## Searching among crystals of space group R-3m for a crystal with a chosen density

Target for this search: a density of 5.2 g/cm³, within 0.1 g/cm³, among 9 crystals of space group R-3m. Candidates are calculated in turn with PET-OMat-S+D3(BJ) in UPET.

For all candidates the mean atomic mass is known in advance, as the table shows.

| candidate | mean atomic mass (u) |
|---|---|
| CdCl2 | 61.10 |
| Mg2PI | 51.62 |
| CdBr2 | 90.74 |
| BaTa2Nb2O11 | 53.81 |
| Sb2Te3 | 125.26 |
| MnPbI4 | 128.29 |
| AlTe | 77.29 |
| CdI2 | 122.07 |
| B6O | 11.55 |

In earlier results for crystals of space group R-3m, mean atomic mass and density mostly rise together: a higher mean atomic mass goes with a higher density. This guides the choice.

1. A first calculation on MnPbI4 yields 5.9 g/cm³.
2. Since the result is above the target, CdBr2 is chosen next for its lower mean atomic mass of 90.74 u. Its result is 5.2 g/cm³.

Being within the tolerance, this crystal concludes the search.